Target maximum lasting d-shell moment: a search among crystals of space group I4/mmm that contain oxygen

Which of these 11 crystals of space group I4/mmm that contain oxygen has a maximum lasting d-shell moment of 1.82 μB, to within 0.10 μB? We find out by calculating candidates one after another with PBEsol+DMFT in w2dynamics. Before these calculations, the structures were relaxed with a different method, r2SCAN. DMFT describes the paramagnet at 600 K. For each candidate, the maximum instantaneous d-shell moment from earlier calculations is listed below.

| candidate | max. instantaneous moment of a d shell (μB) |
|---|---|
| Ca3V2O7 | 1.6 |
| Ba2Fe2H2Se2O | 3.8 |
| VPb2O4 | 1.6 |
| Ba3NiO4 | 1.9 |
| La2CuO4 | 0.7 |
| Ca2VO4 | 1.6 |
| Sr3V2O7 | 1.6 |
| Sr2MoO4 | 1.9 |
| Ba2Fe2Se2OF2 | 3.8 |
| Ca2NbO4 | 1.5 |
| Ba2Fe2Se2Br2O | 3.9 |

Earlier results for crystals of space group I4/mmm that contain oxygen show that a larger maximum instantaneous d-shell moment mostly goes with a larger maximum lasting d-shell moment. We use that to guide the choice.

Our first run is on VPb2O4, which gives 0.71 μB.

Below target, so on to Ba3NiO4, where the maximum instantaneous d-shell moment is larger (1.9 μB). It gives 1.80 μB.

That matches the target of 1.82 μB, and the search ends with this crystal.